Biaxial strain in the (010) plane required for a target mean nearest-neighbour distance in TiO2 (P2_1/c)

The question was at which biaxial strain in the (010) plane the mean nearest-neighbour distance of TiO2 (P2_1/c) reached 1.9263 Å, within 0.0008 Å. It was answered with PBEsol calculations in GPAW. Runs were available for -1.5, -1, -0.5 and 0 %, and only for these.

At 0 %, the starting point, the result was 1.9170 Å. With the first run at the end of the range and its value too low, only one direction was left to search. The run at −1 % followed and returned 1.9247 Å.

The last step went the right way but not far enough, so −1.5 %, further on, was run next. It gave 1.9285 Å. Between the neighbouring settings −1.5 % and −1 %, the results bracketed the target of 1.9263 Å, yet neither lay within the tolerance. The nearer of the two was −1 %, at 1.9247 Å. Interpolating in a straight line gave about −1.21 % for the target.

Every run mentioned above appears in the table that follows, ordered as it was carried out.

| strain (%) | mean nearest-neighbour distance (Å) |
|---|---|
| 0 | 1.9170 |
| −1 | 1.9247 |
| −1.5 | 1.9285 |